The aim is to identify, from 10 crystals of three elements, a crystal whose extinction coefficient at 589 nm equals 4.5 with a tolerance of 0.1. Candidates are calculated one after another with r2SCAN in VASP.

Earlier calculations provide the band gap for every candidate, as summarised in the following table.

```
candidate,structure,band gap (eV)
FeNi6Sn,P4/mmm,0.0
HgSnSe,Cmme,0.0
ZrHf2N2,R3m,0.0
Mg3Cd5Si4,P-43m,0.0
SrW2O6,P-31m,0.0
NbPbO3,cubic perovskite,0.0
SiGe6O8,F-43m,2.8
CaHF,half-Heusler,5.1
Al6AsN5,P31m,3.5
GaInS3,Cc,1.8
```

Previous results for crystals of three elements reveal an inverse correlation: those with a larger band gap mostly exhibit a lower extinction coefficient at 589 nm. This informs the order of evaluation. We begin with GaInS3, for which the extinction coefficient at 589 nm is 0.1. With the value too low, a smaller band gap is sought, and FeNi6Sn (0.0 eV) is selected. It returns 4.5. Agreement with 4.5 is achieved within the tolerance, identifying this crystal as the one sought.